The aim here is to find the pressure for which NiSb (NiAs type) has a volume per atom of 16.216 Å³, to within 0.090 Å³. Calculations were carried out with Quantum ESPRESSO at the PBEsol level. Runs are available at 0, 5, 10, 15 and 20 GPa and at no other settings.

At 0 GPa, the calculated value is 16.859 Å³. Given that pressure lowers the volume per atom, and that the value found so far is too high, the search continues at 5 GPa. The result there is 16.274 Å³. As this falls within the tolerance, the search stops, having taken two runs in total.